Among 14 crystals of four elements, we looked for one with a maximum zone-centre phonon frequency without LO shift of 722.60 cm⁻¹, allowing 20.00 cm⁻¹, and evaluated the candidates one by one with MACE-MPA-0 in MACE 0.3.16.

For each candidate the mean atomic mass was known beforehand, as the table shows.

```
candidate          mean atomic mass (u)
FeCo3Ni3Pd (P4mm)                    64
MgCoGe2N4 (Cm)                       36
Lu2AlGaO6 (C2/m)                     54
K2TaNbSe6 (Pmm2)                     83
BaNi2SbAs (I4mm)                     90
Al2In4Sb5N (P3m1)                    95
Ba2YCu5S6 (C2/m)                     62
La2AuPdSi4 (Amm2)                    87
Sc2AlGaN4 (P3m1)                     30
LaAl2FeO6 (R32)                      34
Mg2SiSnAs4 (C2)                      62
ZrHf2Nb3N6 (P3m1)                    68
LaY3B4O12 (R32)                      32
HfTiCN (P4mm)                        63
```

The choice is guided by earlier results for crystals of four elements, in which a higher mean atomic mass mostly came with a lower maximum zone-centre phonon frequency without LO shift.

The search began with BaNi2SbAs, with a result of 195.88 cm⁻¹.

This is too low, so we turned to a crystal with a lower mean atomic mass: Lu2AlGaO6, whose mean atomic mass is 54 u, gives 725.25 cm⁻¹.

This is within the tolerance, so the crystal sought has been found after two runs.